Picking one of the crystals of space group R-3m by its maximum zone-centre phonon frequency without LO shift

The search covers 14 crystals of space group R-3m, looking for a maximum zone-centre phonon frequency without LO shift of 566 cm⁻¹ within 20 cm⁻¹. I calculated the maximum zone-centre phonon frequency without LO shift for one candidate at a time, with MACE-MPA-0 in MACE.

Previous calculations provide the bulk modulus of all candidates, as follows:

```
candidate,bulk modulus (GPa)
Ge5SnN8,193
Mg4InSb,39
Co2Ni3Si10,179
BaMgSe2,48
Pb5SeS4,48
Mg4SnO5,137
YSc2Al2N5,203
ScSb5O12,103
Cd2PI,46
HfVO4,260
Ti4FeCoIr2,182
Hf5C4N,279
SiSn,54
V4MoN5,271
```

For crystals of space group R-3m, earlier results suggest a trend: the bulk modulus and the maximum zone-centre phonon frequency without LO shift tend to rise together, so those with a higher bulk modulus mostly have a higher maximum zone-centre phonon frequency without LO shift. This guides which one to pick.

I started with Mg4InSb, which gives 213 cm⁻¹. The result is below the target. I therefore moved to a crystal with a higher bulk modulus, namely Ge5SnN8 (193 GPa), which gives 727 cm⁻¹. A straight line through the last two results puts the target at a bulk modulus of about 145 GPa. Of the crystals left, Mg4SnO5 comes nearest (137 GPa), and it gives 578 cm⁻¹. That is close enough to 566 cm⁻¹, so the search stops with this crystal.